### Matching a wanted band gap within films with (110) faces

Among 8 films with (110) faces, we look for one with a band gap of 0.8 eV, within 0.2 eV. Each candidate is calculated in turn with PBEsol in the unnamed code.

Known from earlier work, the mean nearest-neighbour distance of each candidate is shown below.

| candidate | crystal structure | film | mean nearest-neighbour distance (Å) |
|---|---|---|---|
| SiGeO4(110) | C222_1 | 10.0 Å | 1.661 |
| SiO2(110) | rutile | 5.9 Å | 1.700 |
| ScTaRu2(110) | Heusler | 6.7 Å | 2.641 |
| GaAlAs2(110) | I-42d | 14.0 Å | 2.440 |
| Be5Sn5As4P6(110) | – | 10 Å, As at the surface | 2.247 |
| Ti2TaBi(110) | P4/mmm | 7.4 Å | 2.768 |
| PtSn4(110) | Ccce | 8.4 Å | 2.690 |
| TiAu(110) | – | 7 Å, Au at the surface | 2.680 |

The choice of candidate follows a pattern seen earlier for films with (110) faces. Where the mean nearest-neighbour distance is larger, the band gap is mostly smaller. The calculation for PtSn4(110), the first candidate, gives 0.0 eV. To raise the result, we choose GaAlAs2(110), whose mean nearest-neighbour distance of 2.440 Å is smaller. The calculation gives 0.7 eV. This result lies within the tolerance, which identifies the crystal being searched for.